### Finding the number of layers that gives BN (P-6m2) a target minimum direct gap

The task is to find the number of layers at which BN (P-6m2) has a minimum direct gap of 7.88 eV, to within 0.02 eV. The calculations use GLLB-SC in GPAW. The crystal structures were relaxed beforehand with a different method, rev-vdW-DF2. The available settings are 1, 2, 3 and 4 layers, and no others can be used for a run.

The starting run at 2 layers comes out at 7.70 eV.

Too low. With only one point we do not yet know which way to move, so we run at 3 layers and get 7.67 eV.

We went the wrong way, so the next run is at 1 layer instead. It gives 7.88 eV.

That is within the tolerance, and the search ends here.